Among 14 crystals of space group I4/mmm that contain gold, I looked for one with a mean nearest-neighbour distance of 2.852 Å to within 0.020 Å, running PBEsol in the unnamed plane-wave code on one candidate after the other.

Every candidate has a known mean atomic mass, shown in the following table.

| candidate | mean atomic mass (u) |
|---|---|
| LaAu2B2 | 110.9 |
| Au2Pb3O5F2 | 94.5 |
| Cu3Au | 96.9 |
| Nb2Au3 | 155.3 |
| ZrAu2 | 161.7 |
| V8Au | 67.2 |
| InAu4Sn2Sb | 157.7 |
| AgAu3 | 174.7 |
| Nb8Au | 104.5 |
| Hf2Au | 184.7 |
| Ta8Au | 182.7 |
| CuAu2 | 152.5 |
| TiAu8 | 180.4 |
| LiAu8 | 175.9 |

In earlier results for crystals of space group I4/mmm that contain gold, the mean atomic mass and the mean nearest-neighbour distance mostly rise together. A higher mean atomic mass therefore points to a larger mean nearest-neighbour distance, and that guides the choice.

First up is ZrAu2. Its mean nearest-neighbour distance comes out at 2.884 Å. That is too high, so the next pick has a lower mean atomic mass: Nb2Au3, with 155.3 u. It gives 2.854 Å. This is close enough to 2.852 Å, and the search ends here after two runs.